For ZnS (P6_3mc) we ask which strain along [0001] under uniaxial stress gives a mean nearest-neighbour distance of 2.3239 Å within 0.0007 Å. The answer comes from a series of r2SCAN calculations carried out in VASP. Only -1, 0, +1 and +2 % can be chosen as settings for a run.

The starting run at +1 % comes out at 2.3353 Å.

The current value is too high, and since stretching a crystal usually moves its atoms apart, we choose 0 % for the next run. It yields 2.3325 Å.

The last step went the right way but not far enough, so we go further, to -1 %. This gives 2.3242 Å.

That is within the tolerance, and the search ends here.